The aim is to find the share of Ga replaced by In at which GaSb (zinc blende) has a Grüneisen parameter of 0.728, within 0.001. Each run is a PBEsol calculation in VASP 6.6.1. The available settings are 0, 25, 50, 75 and 100 %, and runs at any other setting are not possible.

Starting at 100 % gives 0.593. Too low at the extreme setting, so the next run moves inward. At 50 % the result is 0.678. The last two results, joined by a straight line, reach the target at about 21 %. At 25 %, the nearest available setting, the result is 0.725. Moving further the same way, to 0 %, gives 0.728. This matches the target within tolerance. Four runs in total.